It was to be found at which strain along [001] under uniaxial stress the mean nearest-neighbour distance of WMo7 (Im-3m) comes to 2.709 Å, within 0.001 Å. For this, calculations were run with PBEsol in VASP. Calculations are restricted to the settings -3, -2, -1 and 0 %, and no others can be run.

The first run, at 0 %, gave 2.714 Å. Because the result so far was too high and stretching a crystal usually moves its atoms apart, −1 % was chosen next. It gave 2.710 Å. The tolerance is met by this value, so the search was concluded.